### Pb2SeS (P4/nmm): locating a target volume per atom as a function of strain along [001] under uniaxial stress

The strain along [001] under uniaxial stress at which the volume per atom of Pb2SeS (P4/nmm) reaches 26.722 Å³, within 0.030 Å³, is determined from PBEsol calculations performed with VASP 6.6.1. Runs could be performed at -2.4, -1.6, -0.8 and 0 % only.

A value of 27.108 Å³ results from the initial calculation at 0 %. The current value was too high. Given that stretching a crystal usually gives it more volume, a run at -0.8 % was carried out, and 26.922 Å³ was found. From a straight line through the two most recent results, the target is expected at about -1.66 %. At -1.6 %, the nearest available setting, 26.735 Å³ is obtained. This result is within the tolerance, so the search was concluded.